### Picking a candidate from films with (11-20) faces that contain arsenic by ionisation energy

The question is which of 10 films with (11-20) faces that contain arsenic has an ionisation energy of 4.89 eV, within 0.02 eV. We calculate the ionisation energy one candidate at a time with PBE in GPAW 26.7.0.

The band gap for each candidate is already known from earlier calculations:

| candidate | crystal structure | film | band gap (eV) |
|---|---|---|---|
| Al2GaSb2As(11-20) | P3m1 | 6.4 Å | 0.20 |
| GaIn2As3(11-20) | P3m1 | 10.7 Å | 0.67 |
| AlB2AsP2(11-20) | P3m1 | 8.7 Å | 0.52 |
| GaAs(11-20) | wurtzite | 6.1 Å | 0.92 |
| AlInAsP(11-20) | R3m | 8.2 Å | 1.36 |
| Mg2Sn2SbAs3(11-20) | – | 9 Å, Sb at the surface | 0.45 |
| Al2BiAs(11-20) | P3m1 | 12.8 Å | 0.65 |
| B2SbAs(11-20) | P3m1 | 3.6 Å | 0.94 |
| GaInAs2(11-20) | R3m | 10.6 Å | 0.73 |
| Ga3SbAs2(11-20) | P3m1 | 10.4 Å | 0.70 |

Earlier results for films with (11-20) faces that contain arsenic show that a larger band gap mostly goes with a higher ionisation energy. We use that to guide the choice.

1. We start with Al2BiAs(11-20). Its ionisation energy is 4.43 eV.
2. Too low. Next is AlInAsP(11-20), whose band gap is larger at 1.36 eV, and it gives 5.31 eV.
3. From the last two runs, a linear estimate suggests a band gap near 1.02 eV. B2SbAs(11-20) is closest among the rest at 0.94 eV, and it comes out at 5.21 eV.
4. That is too high, so we move to a crystal with a smaller band gap: GaIn2As3(11-20), at 0.67 eV. It gives 4.88 eV.

So this is the one, and the search ends here.